Calculations with PBEsol in CP2K serve to establish the biaxial strain in the (10-10) plane at which LaCrGe3 (P6_3/mmc) attains a density of states near the Fermi level of 0.317 states/eV per atom, within 0.004 states/eV per atom. The available runs are restricted to the settings -3, -1.5, 0, +1.5 and +3 %.

Starting at −1.5 %, the calculation returns 0.324 states/eV per atom. As the value is too high and its dependence on the setting is not yet known, the next run is placed at +1.5 %. It gives 0.392 states/eV per atom. The last change went in the wrong direction. The next run is therefore placed on the other side, at −3 %, and gives 0.315 states/eV per atom. This meets the target within the tolerance, and the search is concluded. Interpolation between the runs places exactly 0.317 states/eV per atom at about −2.67 %.